### The band gap across crystals that contain arsenic: finding a match to a target

Here the search runs over 9 crystals that contain arsenic, seeking a band gap of 2.069 eV within 0.080 eV. We compute one candidate at a time, with PBE+U in VASP. The crystal structures had been relaxed beforehand with a different method, PBE.

As a guide, the following table lists the mean atomic mass of each candidate, which is known beforehand.

```
candidate,mean atomic mass (u)
SrMnFeAsO6 (R3),36.9
Mg2As2O7 (C2/m),28.2
ZnGeAs2 (Pna2_1),72.0
Li2Zn2AsP (R3m),41.8
Cd2As2O7 (C2/m),44.2
BaMnBiAs (I4/mmm),119.0
Cu3AsP2Cl2 (Fmm2),49.8
Zr2Fe2AsI (R3m),82.7
Zn2As2O7 (C2/m),35.7
```

In earlier results for crystals that contain arsenic, candidates with a higher mean atomic mass have mostly had a smaller band gap, which points the search in a useful direction.

1. The first candidate is Mg2As2O7, with a band gap of 2.995 eV.
2. To bring the value down, we pick Cd2As2O7, whose mean atomic mass of 44.2 u is higher. This yields 1.541 eV.
3. The linear estimate from the last two results places the target near a mean atomic mass of 38.4 u. The closest remaining candidate is SrMnFeAsO6, at 36.9 u, which yields 0.800 eV.
4. Here the rule of thumb fails, since SrMnFeAsO6 moves the result away from the target. We bear in mind that the mean atomic mass is not all that counts and continue. To bring the value up, we pick Zn2As2O7, whose mean atomic mass of 35.7 u is lower. This yields 2.060 eV.

That matches 2.069 eV within the tolerance, so this crystal is the one sought, found after four runs.